The task: find one of 15 crystals of space group R3m whose maximum zone-centre phonon frequency without LO shift is 273.8 cm⁻¹, within 20.0 cm⁻¹. We calculate candidates one by one with SevenNet-l3i5 in SevenNet.

Earlier calculations give the mean nearest-neighbour distance of each candidate. The table lists them.

| candidate | mean nearest-neighbour distance (Å) |
|---|---|
| In5As2P3 | 2.598 |
| ZrNbPb2O6 | 2.143 |
| GaIn4As5 | 2.623 |
| BaTiO3 | 2.061 |
| InAg2AuPd | 2.844 |
| InAgTeS | 2.811 |
| AlInBi2 | 2.850 |
| Ti2NbCr2N5 | 2.088 |
| Ag2Sn2C3 | 2.189 |
| B4SbAs5 | 2.149 |
| CoCu2Ag | 2.565 |
| In5BiSb4 | 2.886 |
| Sn4TeS7 | 2.634 |
| Al2Cd4CuIr | 2.665 |
| Cd2TeSe | 2.738 |

Earlier results for crystals of space group R3m show that those with a larger mean nearest-neighbour distance mostly have a lower maximum zone-centre phonon frequency without LO shift. We use this to guide the choice.

The search begins with InAg2AuPd, at a maximum zone-centre phonon frequency without LO shift of 183.5 cm⁻¹. Below the target. Next comes Cd2TeSe, with a smaller mean nearest-neighbour distance of 2.738 Å. It gives 164.2 cm⁻¹. Against expectation, Cd2TeSe takes us further from the target. Other factors besides the mean nearest-neighbour distance matter. We keep searching. We need a higher value, so we move to a smaller mean nearest-neighbour distance. CoCu2Ag has 2.565 Å and gives 284.9 cm⁻¹. That matches the target of 273.8 cm⁻¹, and we stop here after three runs.